The search determines the biaxial strain in the (001) plane at which the maximum zone-centre phonon frequency without LO shift of Al2NiRu (P4/mmm) reaches 396.7 cm⁻¹ to within 0.9 cm⁻¹, using PBEsol calculations in SIESTA. The runs are restricted to -1.6, -0.8, 0, +0.8 and +1.6 %.

A first calculation at -1.6 % yields 383.0 cm⁻¹. A value below the target at the outermost setting leaves settings on one side only. The next, -0.8 %, yields 387.2 cm⁻¹.

A linear estimate places the target at about +1.01 %. The run at the nearest setting, +0.8 %, yields 397.1 cm⁻¹. This meets the target within the tolerance and concludes the search.

A complete list of the runs, in the order made, follows.

| strain (%) | max. phonon at Γ, no LO shift (cm⁻¹) |
|---|---|
| -1.6 | 383.0 |
| -0.8 | 387.2 |
| 0.8 | 397.1 |